# Fermi velocity of Cr2In (I4/mmm) as a function of shear strain between [100] and [001]

This search seeks the shear strain between [100] and [001] at which the Fermi velocity of Cr2In (I4/mmm) equals 2.80 ×10⁵ m/s within 0.01 ×10⁵ m/s, computed with PBEsol in VASP. The accessible settings are restricted to 0, +1.8, +3.6 and +5.4 %.

Starting at 0 % gives 2.88 ×10⁵ m/s. The opening run at an extreme setting came out too high, which leaves settings on one side only. At +1.8 %, the value is 2.85 ×10⁵ m/s. The linear estimate is about +4.8 %. Its nearest available setting, +5.4 %, returns 2.73 ×10⁵ m/s. A linear estimate from the last two runs points to about +3.3 %. We run the nearest setting, +3.6 %, and obtain 2.80 ×10⁵ m/s. The result lies within tolerance, so the search stops after four runs.